We seek the biaxial strain in the (0001) plane at which ZnGeN2 (P3m1) has a maximum zone-centre phonon frequency without LO shift of 765.31 cm⁻¹, within 0.90 cm⁻¹. The answer comes from PBEsol calculations in VASP 6.6.1. The available settings are 0, +0.75, +1.5 and +2.25 %. No others can be used.

At +2.25 %, the first run yields 747.77 cm⁻¹. The search started from an extreme setting. That run gave a value that was too low. All remaining settings therefore lie on one side. The next choice was +0.75 %, which gave 760.51 cm⁻¹. A straight line through the last two runs reaches the target at about +0.18 %. The nearest available setting is 0 %. It gives 765.61 cm⁻¹. This meets the target of 765.31 cm⁻¹ within the tolerance. The search ends after three runs.